We look for the biaxial strain in the (100) plane at which HfPbO3 (Amm2) has a minimum direct gap of 2.744 eV, within 0.009 eV. The runs use PBEsol in Quantum ESPRESSO 7.5. We can only run the calculations at -1.2, 0, +1.2 and +2.4 %.

At 0 %, the first run gives 2.821 eV.

Above target. With only one run the direction is unclear, so we test -1.2 %, which gives 2.745 eV. That matches 2.744 eV within the tolerance, and the search is done.